At which strain along [001] under uniaxial stress does the band gap of Al8As5P3 (Pm) reach 0.933 eV, within 0.010 eV? This is answered here by calculations with PBEsol in VASP. For reference, the available settings are -3.6, -2.4, -1.2 and 0 %, and no others.

A first run is made at 0 %. The result is 1.177 eV. A value above the target at the outermost setting leaves settings on one side only. The next, -1.2 %, yields 1.175 eV. The target is still ahead in the same direction. A run at -3.6 % gives 0.933 eV. The result meets the target within the tolerance, which ends the search after three runs.